# Candidates for a given minimum direct gap among crystals that contain sodium

The question addressed is which of 10 crystals that contain sodium has a minimum direct gap of 1.576 eV, within 0.100 eV. The minimum direct gap is calculated one candidate at a time with PBE+D3(BJ) in Quantum ESPRESSO. The volume per atom of each candidate, as known from earlier calculations, is listed in the following table.

| candidate | structure | volume per atom (Å³) |
|---|---|---|
| Na5PH2 | P4/mmm | 20.70 |
| Na4SrS2F2 | P4/mmm | 25.46 |
| NaHS | P4/nmm | 17.86 |
| RbNaBr2O8 | R3m | 21.27 |
| KNaZn2F6 | Fm-3m | 13.37 |
| NaHS | P2_1/m | 16.34 |
| NaHO | P4/nmm | 10.43 |
| Na3Sb | Fm-3m | 25.01 |
| NaHO | P2_1/m | 10.07 |
| NaInSe2 | R-3m | 23.62 |

The selection is guided by a trend seen in earlier results for crystals that contain sodium: where the volume per atom is larger, the minimum direct gap is mostly smaller.

A first calculation was made for Na5PH2, giving 0.503 eV.

Since the result was too low, NaHS (P2_1/m) was chosen next for its smaller volume per atom of 16.34 Å³. A value of 3.349 eV was obtained.

Drawing a straight line through the last two results gives a volume per atom of about 19.06 Å³ for the target. Among those left, NaHS (P4/nmm) (17.86 Å³) is nearest, and it yielded 3.278 eV.

At this stage the search is considered complete, with no crystal found. The results so far, read together with the search rule, point to a volume per atom between 17.86 Å³ and 20.70 Å³. No untried candidate is located in that range. Of all the results, the one for Na5PH2 came closest, at 0.503 eV. The total effort amounted to three runs.